The question here is at which biaxial strain in the (010) plane the minimum direct gap of ZrHfSn2Se8 (C2) reaches 0.77 eV, within 0.01 eV. Calculations with PBEsol in GPAW are used to answer it. Calculations are available only at the following settings: -3, -2, -1 and 0 %.

The search opens with a run at -1 %, which gives 0.81 eV. Being above the target, this result calls for a second run to find the trend. At -2 % we obtain 0.77 eV. The result at -2 %, 0.77 eV, is close enough to 0.77 eV, so we stop here after two runs.